The share of S replaced by Se at which MoS2 (single layer) reaches a given mean nearest-neighbour distance

For MoS2 (single layer), which share of S replaced by Se gives a mean nearest-neighbour distance of 2.45 Å, within 0.01 Å? Each run is a PET-OMat-S calculation in UPET. Runs can be made only at 0, 16.7, 50, 83.3 and 100 %. Settings in between cannot be run.

Start at 83.3 %. Result: 2.48 Å.

Too high. A single run cannot tell which way to go. The next run is at 100 %: 2.54 Å.

The last change made things worse. Going the other way, the run at 16.7 % gives 2.42 Å.

A straight line through the last two runs reaches the target at about 38 %. The nearest available setting is 50 %. It gives 2.45 Å.

The result is close enough to the target 2.45 Å. No further run is needed.